Which of the crystals of space group Pm that contain sulfur has the wanted formation energy?

Here the question is which of 12 crystals of space group Pm that contain sulfur has a formation energy of -0.505 eV/atom, within 0.030 eV/atom. To answer it, I calculate the formation energy with PBEsol in ABINIT 10.8.3, one crystal at a time. The mean atomic mass of each candidate is already known and is listed below.

```
candidate     mean atomic mass (u)
Zn6Be2TeSeS6                 50.58
Al4SeS3                      35.38
Mg4Se3S                      45.77
Ga4SeS3                      56.76
In4TeSeS2                    91.25
Hg4Se3S                     133.92
Al4TeSeS2                    47.33
In4SeS3                      79.30
ZnBe3SO3                     21.56
Ga4TeSeS2                    68.70
Zn6Te3Se2S                   80.42
Zn4Se3S                      66.31
```

I choose the next candidate using a trend from earlier results: in crystals of space group Pm that contain sulfur, a higher mean atomic mass mostly comes with a higher formation energy. For Zn4Se3S, the first crystal I calculate, the result is -0.695 eV/atom. Too low, so the next candidate should have a higher mean atomic mass. I pick In4SeS3, with 79.30 u, which gives -0.518 eV/atom. This candidate is the one I wanted, found after two runs.